At which strain along [0001] under uniaxial stress does the density of LiCrO2 (R-3m) reach 4.35 g/cm³, within 0.01 g/cm³? This is answered here by calculations with r2SCAN in VASP 6.6.1. For reference, the available settings are -1.6, -0.8, 0, +0.8 and +1.6 %, and no others.

At 0 %, the first calculation yields 4.30 g/cm³.

It is known that stretching a crystal usually lowers its density. With the current value too low, the next setting to try is -1.6 %, which yields 4.35 g/cm³. That is close enough to the target of 4.35 g/cm³, and the search stops here.